Which of the films with (010) faces that contain boron has the wanted work function

So here's the problem: of 10 films with (010) faces that contain boron, which one has a work function of 4.433 eV, to within 0.080 eV? We'll compute the work function one candidate at a time, with PBEsol in the unnamed code. Each candidate's mean nearest-neighbour distance is already known from earlier calculations, and the table shows them.

\begin{tabular}{lrrr}
\hline
candidate & crystal structure & film & mean nearest-neighbour distance (Å) \\
\hline
Al2GaBSb2As2(010) & Cm & 6.0 Å & 2.317 \\
Fe2CoNi3B3(010) & – & 8 Å, Co at the surface & 2.025 \\
Fe2Ni3PdB6(010) & – & 9 Å, Pd at the surface & 1.929 \\
VMnB2(010) & Amm2 & 6.0 Å & 1.935 \\
ThWB4(010) & Cmmm & 9.6 Å & 2.029 \\
CoNiB(010) & Ima2 & 7.4 Å & 1.991 \\
Co3B(010) & Pnma & 9.8 Å & 1.991 \\
MnFe2Ni3B6(010) & – & 9 Å, Mn at the surface & 1.925 \\
MnFe2Ni3B3(010) & – & 8 Å, Mn at the surface & 2.027 \\
ThReB4(010) & Cmmm & 14.3 Å & 2.016 \\
\hline
\end{tabular}

Earlier results for films with (010) faces that contain boron show that those with a larger mean nearest-neighbour distance mostly have a smaller work function. That gives us a way to choose the next candidate.

First we calculate ThWB4(010). The result is 3.177 eV. Since that's too low, we look for a smaller mean nearest-neighbour distance. For MnFe2Ni3B6(010) the mean nearest-neighbour distance is 1.925 Å, and the result is 5.090 eV. Fitting a straight line through the last two results gives a mean nearest-neighbour distance near 1.961 Å. We pick VMnB2(010), at 1.935 Å, the nearest one left, and get 4.633 eV. We're over the target, so the next candidate should have a larger mean nearest-neighbour distance. CoNiB(010) has 1.991 Å, and it comes out at 4.432 eV. This result falls within the tolerance, which makes this crystal the one being looked for.